# Progress on matching a set minimum direct gap among crystals that contain hafnium

Using PBEsol in SIESTA, we searched among 12 crystals that contain hafnium for one whose minimum direct gap is 0.96 eV, allowing a deviation of 0.10 eV, and calculated the candidates one by one. For each of the candidates, the formation energy is available from previous calculations, as shown below.

| candidate | structure | formation energy (eV/atom) |
|---|---|---|
| SrCaHf2O6 | P4/mmm | -3.492 |
| Hf3SnS8 | I-42m | -1.321 |
| ZrHf2SiO8 | I-4m2 | -3.353 |
| HfSiO4 | I4_1/amd | -3.306 |
| ZrHfGe2O8 | P2 | -2.526 |
| HfSiC2 | R3m | -0.043 |
| HfGe3O8 | Cm | -2.084 |
| HfGe2N4 | R3m | -0.664 |
| HfSi4C5 | I-4 | -0.133 |
| Hf2SeN2 | Immm | -1.887 |
| HfTiS4 | Pc | -1.536 |
| SrCaHf2O6 | Fm-3m | -3.503 |

Earlier results for crystals that contain hafnium show that those with a higher formation energy mostly have a smaller minimum direct gap, and this was used to guide the choice of candidates.

Our starting point was SrCaHf2O6 (P4/mmm), for which the calculation gave 3.93 eV. The result was too high. We therefore chose a candidate with a higher formation energy, Hf3SnS8 with -1.321 eV/atom, and obtained 1.12 eV. With the value above the target, we moved to HfGe2N4, whose formation energy of -0.664 eV/atom is higher, and found 1.02 eV. The search therefore stopped with this crystal as the one being looked for.